Using HSE06@PBE in GPAW, I searched for the biaxial strain in the (0001) plane at which the minimum direct gap of Al2AsP (P3m1) equals 1.9 eV, within a tolerance of 0.1 eV. The crystal structures had been relaxed beforehand with PBE. Only the settings 0, +1.2, +2.4 and +3.6 % can be run, and no values in between.

The first run, at 0 %, gave 2.6 eV. With the extreme setting of the first run giving too high a result, every remaining candidate lay on a single side of it. Of these, +2.4 % was tried next, and the calculation returned 2.2 eV. On a straight line through the two latest runs, the target falls at about +4.2 %. The run at +3.6 %, the closest available, gave 1.9 eV. As this is within the tolerance, no further runs were needed. The search took three runs in total.